Matching a target density within crystals that contain germanium

The aim is to find, among 13 crystals that contain germanium, a crystal whose density is within 0.20 g/cm³ of 3.61 g/cm³. Each candidate is calculated in turn with SevenNet-l3i5 in SevenNet 0.13.0.

The mean atomic mass of each candidate is already known:

| candidate | mean atomic mass (u) |
|---|---|
| V4Co4Si3Ge (P-43m) | 50 |
| Si3GeC2 (Cm) | 30 |
| SiGe3O8 (Cmmm) | 31 |
| GeSb2S4 (I-4m2) | 63 |
| ZrGeO4 (Pmn2_1) | 38 |
| Ca2TiGeN4 (I-4) | 32 |
| Si7Ge9 (P3m1) | 53 |
| SiGeSnO6 (P1) | 35 |
| CeFeCoGe2 (I-4m2) | 80 |
| Si8GeC (P1) | 31 |
| ZrHf2GeO8 (P-4m2) | 54 |
| Si4Ge (C2/m) | 37 |
| Ge3Sn3P8 (R3) | 59 |

Since earlier results for crystals that contain germanium show that a higher mean atomic mass mostly goes with a higher density, the choice follows this trend.

ZrGeO4 comes first and gives 5.47 g/cm³.

A lower mean atomic mass should lower the result, so Si3GeC2 (30 u) is calculated next, giving 3.67 g/cm³.

This crystal matches the target of 3.61 g/cm³ within tolerance and is the one sought, found after two runs.